I need the biaxial strain in the (0001) plane at which BN (P6_3/mmc) has a minimum direct gap of 3.953 eV, with a tolerance of 0.020 eV. To find it I ran r2SCAN+rVV10 calculations in VASP at several settings. My runs are limited to -2.4, -1.2, 0, +1.2 and +2.4 %.

The first run, at 0 %, gives 4.149 eV. This is above the target, but one run alone does not show the trend. The second run, at -2.4 %, gives 4.350 eV. A linear estimate from the last two points puts the target near +2.3 %. I ran the closest setting, +2.4 %, and got 3.950 eV. This meets the target: at +2.4 % the result is 3.950 eV. The search took three runs.